The aim is to find the thickness of a film with (100) faces that brings the mean nearest-neighbour distance of Li3PS4 (I-42m) to 2.158 Å within 0.001 Å, using PBEsol calculations performed in the unnamed plane-wave code. The available runs are restricted to the settings 5.5, 8.3, 11.1 and 13.9 Å.

The search starts at 8.3 Å, where the result is 2.153 Å. The result lies below the target. To establish the direction, a second calculation is carried out at 11.1 Å, which yields 2.158 Å. This lies within the tolerance, and the search is complete after two runs.